Band gap of crystals of space group Cmc2_1: selection of a candidate

The band gap of 13 crystals of space group Cmc2_1 is calculated one candidate after another with r2SCAN+D3(BJ) in VASP, until one is within 0.200 eV of 4.985 eV. Earlier calculations provide the mean nearest-neighbour distance for all candidates, as listed below.

```
candidate  mean nearest-neighbour distance (Å)
GaInO3                                    1.92
HBr                                       1.45
HCl                                       1.30
AlB2N3                                    1.63
SiP                                       2.26
ZrGeTe4                                   2.73
ScHO2                                     1.54
GaInTe3                                   2.68
In2Te3                                    2.81
H2O                                       1.00
NaSi2N3                                   1.82
LiSi2N3                                   1.76
In2S3                                     2.48
```

For crystals of space group Cmc2_1, earlier results indicate that the band gap is mostly smaller when the mean nearest-neighbour distance is larger. This rule guided the next choice.

For the first candidate, In2S3, the result is 1.762 eV.

The value is below the target, and AlB2N3, with a smaller mean nearest-neighbour distance of 1.63 Å, is tried next. It gives 5.512 eV.

A straight line through the last two results puts the target at a mean nearest-neighbour distance of about 1.75 Å. Of the candidates left, LiSi2N3 comes nearest, with 1.76 Å, and it gives 5.752 eV.

For LiSi2N3, the result moved away from the target despite the rule of thumb. This indicates that mean nearest-neighbour distance alone is not decisive. Because the result is too high, GaInO3 is calculated next, as its mean nearest-neighbour distance of 1.92 Å is larger. It gives 2.152 eV.

From the last two results, a linear estimate gives roughly 1.79 Å for the mean nearest-neighbour distance. The candidate left that comes nearest is NaSi2N3 (1.82 Å). It gives 5.083 eV.

NaSi2N3 gives 5.083 eV and meets the target after five runs.